# Biaxial strain in the (001) plane and the density of Cd3HgTe4 (P-43m)

We seek the biaxial strain in the (001) plane for which the calculated density of Cd3HgTe4 (P-43m) equals 6.274 g/cm³ within 0.005 g/cm³. All runs use PET-OMat-S+D3(BJ) in UPET. Calculations are available only at the following settings: -1, 0, +1 and +2 %.

Starting at 0 %, the calculation gives 6.243 g/cm³. The current value is too low, and stretching a crystal usually lowers its density. Accordingly, -1 % is chosen next. It gives 6.277 g/cm³. The result lies within the tolerance of the target value, and the search stops after two runs. Linear interpolation between the runs places the exact value 6.274 g/cm³ at roughly -0.91 %.